Finding the share of Sn replaced by Sb that gives MgCuSn (half-Heusler) the Grüneisen parameter we want

This example shows how to search for the share of Sn replaced by Sb that brings the Grüneisen parameter of MgCuSn (half-Heusler) to 1.684, within 0.006. Each run is a PBEsol calculation in VASP 6.6.1. Each calculation has to use one of the settings listed here: 0, 25, 50, 75 and 100 %.

The first run, at 50 %, gives 1.716.

We are above the target, and we cannot tell from one result which way to go. A run at 25 % gives 1.684. That falls within the tolerance, and the search is complete.